## Working out the pressure needed for a given lattice parameter c in Mo4Te2SeS5 (P3m1)

We used GPAW 26.7.0 with PBE+D3(BJ) to work out which pressure gave Mo4Te2SeS5 (P3m1) a lattice parameter c of 24.715 Å, allowing 0.040 Å either way. Only the settings 0, 1, 2, 3 and 4 GPa are admissible for the calculations.

The first run, at 0 GPa, gave 24.984 Å. At this point the value was too high. We knew that pressure usually shortens the lattice parameters, so we moved to 2 GPa, which gave 24.484 Å. From the last two runs, a linear estimate gave about 1.1 GPa. We could not run exactly there, so we took 1 GPa and got 24.705 Å. So we had hit the target within the tolerance and stopped.